## Setting the density of Ga5In3Te3Se5 (P3m1) by biaxial strain in the (11-20) plane

Target: a density of 5.41 g/cm³, within 0.01 g/cm³, for Ga5In3Te3Se5 (P3m1). Setting varied: biaxial strain in the (11-20) plane. Method: PBE+D3(BJ) in VASP 6.6.1. Only the settings -0.8, 0, +0.8 and +1.6 % can be computed.

The first run, at -0.8 %, gives 5.47 g/cm³.

So far the result is too high. Because stretching a crystal usually lowers its density, the search moves to 0 %. The result there is 5.41 g/cm³.

The result lies close enough to 5.41 g/cm³, within the tolerance, and the search is complete.